This search covers 13 crystals of space group P-6m2. It looks for an elastic constant C11 of 275.00 GPa, within 20.00 GPa. Each run is a PBE calculation in GPAW 26.7.0 for a single candidate.

Input data: the volume per atom of each candidate, from earlier calculations.

| candidate | volume per atom (Å³) |
|---|---|
| Ca3Te2Se | 30.9 |
| MgSi3 | 16.6 |
| MgCd3 | 22.2 |
| Ni2SbAs | 16.1 |
| Cs3HBr2 | 45.3 |
| Ba3Te2Se | 41.9 |
| Ti2GaAs3 | 19.6 |
| Cs2Cd2Br3Cl3 | 35.1 |
| Cs3IBr2 | 53.6 |
| TaNbP2 | 16.0 |
| Tl3ICl2 | 37.6 |
| TaW2N3 | 10.5 |
| SiC | 11.1 |

Earlier results for crystals of space group P-6m2 show a trend. Those with a larger volume per atom mostly have a lower elastic constant C11. This guides the choice of candidates.

The first calculation is for Ba3Te2Se. The result is 46.80 GPa. The value lies below the target. So the next candidate should have a smaller volume per atom. MgCd3 is chosen, at 22.2 Å³. Its result is 51.33 GPa. Since the value is too low, TaW2N3 follows. Its volume per atom of 10.5 Å³ is smaller. The calculation gives 632.99 GPa. The target should lie near a volume per atom of 17.7 Å³, by a straight line through the last two results. MgSi3 has 16.6 Å³, the nearest value left. The calculation gives 50.91 GPa. Linear estimate: volume per atom of about 14.3 Å³. Nearest remaining candidate: TaNbP2, at 16.0 Å³. Result: 278.09 GPa. The condition is fulfilled by this crystal. No further candidates are examined.